### Tuning the lattice parameter a of LaCuNCl (R3m) by pressure

At which pressure does the lattice parameter a of LaCuNCl (R3m) equal 3.96 Å, within 0.01 Å? The question is answered by PBE+D3 calculations in CP2K. The admissible settings for a run are limited to 0, 1.5, 3 and 6 GPa.

A first calculation at 0 GPa gives a value of 3.99 Å. At this stage the result was too high. It is known that pressure usually shortens the lattice parameters. Accordingly, the search moved to 3 GPa, where the calculated value was 3.92 Å. A linear estimate from the last two runs places the target near 1.3 GPa. The closest available setting is 1.5 GPa, which gives 3.96 Å. This result lies within the tolerance, and the search ended.